A target minimum optical phonon frequency among crystals that contain rhodium

We seek a crystal with a minimum optical phonon frequency of 158.03 cm⁻¹, within 4.00 cm⁻¹, among 12 crystals that contain rhodium. Each candidate is calculated in turn with PBE, using the unnamed plane-wave code.

For each candidate, earlier calculations provide the volume per atom. They are summarised below.

```
candidate	volume per atom (Å³)
Y3ScRh4 (Im-3m)	19.40
RhSn (NiAs type)	19.55
Rh2O3 (R-3c)	10.84
TiAlRh2 (P4/mmm)	14.30
Al2CoRh (P4/mmm)	12.60
Al2RhRu (P4/mmm)	13.51
PtRhPb4 (I422)	23.70
CdRh2O4 (spinel)	12.51
YRh3C (Pm-3m)	14.53
Al6CoRh3Ru2 (Pmmm)	13.23
CaRh2 (cubic Laves)	18.03
RhSb3 (Im-3)	25.75
```

Earlier work on crystals that contain rhodium links the volume per atom to the minimum optical phonon frequency inversely. Where the volume per atom is larger, the minimum optical phonon frequency mostly falls. This guides the selection.

For the first candidate, YRh3C, the minimum optical phonon frequency is 113.23 cm⁻¹. Too low a value calls for a smaller volume per atom. The candidate Rh2O3, with 10.84 Å³, is calculated next and gives 187.20 cm⁻¹. A straight line through the last two results puts the target at a volume per atom of about 12.30 Å³. Of the remaining candidates, CdRh2O4 comes nearest, with 12.51 Å³. It gives 114.63 cm⁻¹. The search ends without a match. The results so far and the rule that guided the search put the volume per atom of the wanted crystal between 10.84 Å³ and 12.51 Å³. None of the untried candidates falls in that range. The closest result was that of Rh2O3, at 187.20 cm⁻¹.